The question here is which of 15 crystals that contain cadmium has a Fermi velocity of 9.34 ×10⁵ m/s, within 0.30 ×10⁵ m/s. The Fermi velocity was calculated with WC in FLEUR, for one candidate at a time. The crystal structures used here had been relaxed beforehand with PBE.

We list below the mean atomic mass of all candidates, which is known beforehand.

| candidate | structure | mean atomic mass (u) |
|---|---|---|
| La2CdSn | Amm2 | 127 |
| Li2CdPb | Heusler | 83 |
| ZnCdTe2 | R-3m | 108 |
| YCd2 | P6/mmm | 105 |
| La2CdGe | Amm2 | 116 |
| La2CdSi | Amm2 | 105 |
| Li2LaCd | Heusler | 66 |
| GaCdGeH | P3m1 | 64 |
| La2GaCd | Amm2 | 115 |
| La2CdPb | Amm2 | 149 |
| CdSnTe2 | R-3m | 122 |
| Cd2AsCl | R-3m | 84 |
| CdSnTeSe | R3m | 109 |
| Cd2TeS | P4/mmm | 96 |
| LiMgCd | half-Heusler | 48 |

Among crystals that contain cadmium, a higher mean atomic mass mostly goes with a lower Fermi velocity, according to earlier results. This guides which candidate to try next. The search begins with Cd2TeS. Its Fermi velocity is 4.97 ×10⁵ m/s. Since the result is too low, we moved to a lower mean atomic mass and calculated LiMgCd (48 u), obtaining 9.08 ×10⁵ m/s. The search is complete: this is the crystal being looked for.